Selecting from crystals of three elements by shear modulus

Sought here is a crystal among 11 crystals of three elements with a shear modulus of 117.79 GPa, within 4.00 GPa. Values come from BLYP in SIESTA 5.4.2, one candidate at a time.

Listed below is the volume per atom for each candidate, taken from earlier calculations.

| candidate | volume per atom (Å³) |
|---|---|
| B3PN2 (Imm2) | 8.1 |
| AuHO (Fddd) | 12.1 |
| BaTiO3 (cubic perovskite) | 13.5 |
| MgZrN2 (P3m1) | 13.4 |
| CaZrP2 (R-3m) | 22.3 |
| Cs2HI (P4/mbm) | 45.5 |
| ZrRuC (P-62m) | 13.4 |
| SrTiO3 (cubic perovskite) | 12.6 |
| Sc2PBr3 (P4/mmm) | 26.7 |
| Sc2PI3 (P4/mmm) | 32.0 |
| CaTiO3 (cubic perovskite) | 12.0 |

Among crystals of three elements, earlier results show that a larger volume per atom mostly goes with a lower shear modulus, and the choice follows this.

With Sc2PBr3 as the starting point, the result is 29.31 GPa. That is too low, so a crystal with a smaller volume per atom is next: CaTiO3, whose volume per atom is 12.0 Å³. It gives 102.09 GPa. Drawing a straight line through the last two points suggests a volume per atom of roughly 8.8 Å³, so B3PN2 (8.1 Å³) is next. It gives 234.21 GPa. Between 8.1 Å³ and 12.0 Å³ is where the volume per atom of the wanted crystal should lie, judging by the results so far and the rule used for the search. No untried candidate lies in that range, so the search ends without a result. The closest value, 102.09 GPa, belongs to CaTiO3.